Electron affinity among films with (001) faces

Which of 11 films with (001) faces has an electron affinity of 3.847 eV, within 0.100 eV? The electron affinity is calculated with SCAN in VASP 6.6.1, one candidate at a time. Before these calculations, the structures had been relaxed with PBEsol.

Earlier calculations give the band gap for each candidate. The values are listed below.

| candidate | crystal structure | film | band gap (eV) |
|---|---|---|---|
| SnTe(001) | rock salt | 9.4 Å | 0.16 |
| MgTa2O6(001) | P4_2/mnm | 18.4 Å | 3.05 |
| SnO2(001) | – | 8 Å, O at the surface | 1.07 |
| PbSe(001) | rock salt | 9.2 Å | 0.89 |
| TiO2(001) | – | 14 Å, O at the surface | 3.08 |
| NaCl(001) | rock salt | 8.4 Å | 5.89 |
| YNbO4(001) | P2/c | 5.3 Å | 4.58 |
| YN(001) | – | 15 Å, Y at the surface | 0.52 |
| RbBr(001) | rock salt | 13.6 Å | 4.95 |
| MnWO4(001) | P2/c | 10.0 Å | 1.46 |
| KI(001) | rock salt | 17.5 Å | 4.69 |

Among films with (001) faces, those with a larger band gap mostly have a smaller electron affinity. We use this trend to choose the next candidate.

We start with MgTa2O6(001), which gives 4.751 eV. The result is above the target, so we pick a crystal with a larger band gap. This is YNbO4(001), with 4.58 eV. It yields 2.998 eV. The value falls short. A smaller band gap should help, so TiO2(001) (3.08 eV) is next. It gives 3.825 eV. Its result meets the target of 3.847 eV. This crystal is the answer.